## Identification of a crystal with a specified minimum direct gap among crystals of space group Cm

For 8 crystals of space group Cm, the task is to find one whose minimum direct gap equals 0.470 eV within 0.070 eV, by calculating the minimum direct gap of single candidates in SIESTA with vdW-DF-cx. The crystal structures used here had previously been relaxed with r2SCAN. For guidance, the mean atomic mass of every candidate, known in advance, is tabulated below.

```
candidate   mean atomic mass (u)
Al5InN6                       28
Ge7Te3Se3S                    83
LuScC3N6                      31
AlIn2As2P                     73
YScC3N6                       23
Al3InN4                       31
ScInC3N6                      25
Pb7Te3Se3S                   150
```

The choice of candidates is guided by earlier results for crystals of space group Cm, in which a higher mean atomic mass mostly goes with a smaller minimum direct gap.

AlIn2As2P was calculated first and yielded 0.691 eV.

As the last result is too high, Ge7Te3Se3S, with a higher mean atomic mass (83 u), was calculated next and gave 0.448 eV.

This is within the tolerance of the target, so this crystal is the one sought, and the search was ended after two runs.